Finding the biaxial strain in the (10-10) plane that gives GaAlN2 (P3m1) a chosen band gap

I want to find the biaxial strain in the (10-10) plane at which GaAlN2 (P3m1) has a band gap of 2.315 eV, within 0.010 eV. For this I use PBEsol in VASP. The runs I have available cover 0, +0.5, +1 and +1.5 % and nothing in between.

The first run, at 0 %, gives 2.578 eV. My first run used a setting at one end of the range, and the value came out too high. That leaves settings on one side only, so I try +0.5 % next, which gives 2.493 eV.

Drawing a straight line through the last two results, I expect the target near +1.55 %. I take the closest available setting, +1.5 %, and get 2.321 eV. That meets the target 2.315 eV within the tolerance, and I stop.